## Search among point defects in crystals that contain nitrogen for a given change in volume per atom

Using PBE in the unnamed code, the change in volume per atom is calculated for candidates from 8 point defects in crystals that contain nitrogen in turn until one lies within 0.030 % of −0.355 %.

For each candidate, the distance to the site's neighbours from earlier calculations is given below.

```
candidate  crystal structure                      defect  mean distance to neighbours (Å)
TaNb2N3                   Cm                     16.7% W                             2.21
Li2PNO6                  R32  Mg-doped, cell of 40 atoms                             2.13
ZrTiN2                  R-3m                      25% Hf                             2.24
HfTi2N3                 P2/m   O-doped, cell of 24 atoms                             2.25
Zr4HfTiN6                 Cm   O-doped, cell of 36 atoms                             2.33
W2MoN3                   R32   C-doped, cell of 24 atoms                             2.18
AlGaPN                    Pm                     8.33% C                             2.03
MoN                   P6_3mc   O-doped, cell of 32 atoms                             2.25
```

In earlier results for point defects in crystals that contain nitrogen, the distance to the site's neighbours and the change in volume per atom mostly rise together: a larger distance to the site's neighbours comes with a larger change in volume per atom. This is used to select candidates.

1. The first candidate is O-doped MoN, with a change in volume per atom of 0.203 %.
2. Since the value is above the target, a crystal with a smaller distance to the site's neighbours is chosen next. This is TaNb2N3 with 16.7% W (2.21 Å), which gives −0.366 %.

This is within the tolerance. The search ends after two runs with this crystal.